Among 8 point defects in crystals that contain nitrogen, which one reaches a maximum gap near the Fermi level of 3.085 eV, to within 0.200 eV? Candidates are calculated one by one with r2SCANh in the unnamed code.

Below, the candidates are listed with their change in volume per atom, taken from earlier calculations.

```
candidate,crystal structure,defect,change in volume (%)
Al6C3N2,R-3m,"Ga-doped, cell of 44 atoms",0.31
AgBC4N4,P-43m,"P-doped, cell of 40 atoms",0.69
TaNO,C2/m,"Pb-doped, cell of 48 atoms",1.67
Ca2NiN2,I4/mmm,"O-doped, cell of 30 atoms",-0.65
Si3N4,P6_3/m,4.17% Nb,1.81
ScN,rock salt,"Y-doped, cell of 54 atoms",1.12
AlN,wurtzite,"Cl-doped, cell of 72 atoms",2.39
InN,wurtzite,"Na-doped, cell of 48 atoms",0.77
```

For point defects in crystals that contain nitrogen, earlier results suggest that a larger change in volume per atom mostly goes with a larger maximum gap near the Fermi level, and the choice of candidates follows this.

Starting with Cl-doped AlN, the maximum gap near the Fermi level is 4.938 eV.

Since the value is too high, a smaller change in volume per atom is needed. Ga-doped Al6C3N2 has 0.31 % and gives 0.383 eV.

The last two results, on a straight line, call for a change in volume per atom near 1.54 %. Pb-doped TaNO comes closest with 1.67 % and gives 1.561 eV.

Below target. The next choice is Si3N4 with 4.17% Nb, with a larger change in volume per atom of 1.81 %, giving 2.056 eV.

Summary after four runs: the search found no crystal. With 3.085 eV as the target, the search rule and the results in hand place the wanted change in volume per atom between 1.81 % and 2.39 %, and no remaining candidate has a value there. The closest result was 2.056 eV, for Si3N4 with 4.17% Nb.